The question considered is which pressure brings the linear thermal expansion coefficient at 300 K of HfO2 (P4_2/nmc) to 9.1 ×10⁻⁶/K, with a tolerance of 0.1 ×10⁻⁶/K. It is answered by r2SCAN calculations in VASP. The search is restricted to the computed settings, namely 0, 2.5, 5 and 7.5 GPa.

The run at 0 GPa, the first of the series, gives 10.0 ×10⁻⁶/K. The search began at the end of the range of settings. That result exceeded the target, which leaves settings in only one direction. Accordingly, 5 GPa followed, with a result of 8.4 ×10⁻⁶/K. From the last two points, a linear estimate puts the target at roughly 2.8 GPa. The nearest setting is 2.5 GPa, where the result is 9.1 ×10⁻⁶/K. The search therefore ends, having required three runs in total.